**Screening crystals of space group R3m for a given Debye temperature**

Which of 12 crystals of space group R3m has a Debye temperature of 287.33 K, within 20.00 K? We calculate the Debye temperature for one candidate at a time with PET-MAD-S 1.6 in UPET 0.3.1.

The mean atomic mass is already known for each candidate and is listed below.

```
candidate    mean atomic mass (u)
Zn3Cd5SeS7                   66.3
TiNb3WC5                     57.0
CdPbTeSe                    131.5
Al4P3N                       26.9
Ga2In2SbP3                   73.0
ZrHf2AsC                    107.0
Hg5Te3Se2                   154.4
CdPbP2                       95.4
GeSn2Pb                     129.3
Al4SbAsP2                    45.8
Mg3PbTe2Se2                  86.7
AlGa4As2P3                   54.9
```

The choice is guided by earlier results for crystals of space group R3m: those whose mean atomic mass is higher mostly have a Debye temperature that is lower.

We begin with Al4SbAsP2, whose Debye temperature comes out as 395.35 K.

With the result above the target, we try Ga2In2SbP3, whose mean atomic mass of 73.0 u is higher. Its result is 286.01 K.

This crystal fits the target of 287.33 K, which ends the search.